# Biaxial strain in the (0001) plane as a means to set the in-plane stress of SiC (R3m)

The question is at which biaxial strain in the (0001) plane the in-plane stress of SiC (R3m) reaches 12.823 GPa, within 1.000 GPa. Calculations with PBE in VASP answer it. Values can be obtained at -2.4, -1.2, +1.2 and +2.4 %, but not in between.

At -2.4 %, the first run gives -15.354 GPa.

The result so far is too low. Since more stretching needs more tensile stress, the next setting is +1.2 %. It gives 6.588 GPa.

A linear estimate from the last two runs puts the target near +2.2 %. The closest available setting is +2.4 %, which gives 12.498 GPa.

That is within the tolerance, so no further run is needed.

All runs described above are collected in the following table. They appear in the order of calculation.

```
strain (%)  in-plane stress (GPa)
-2.4                      -15.354
1.2                         6.588
2.4                        12.498
```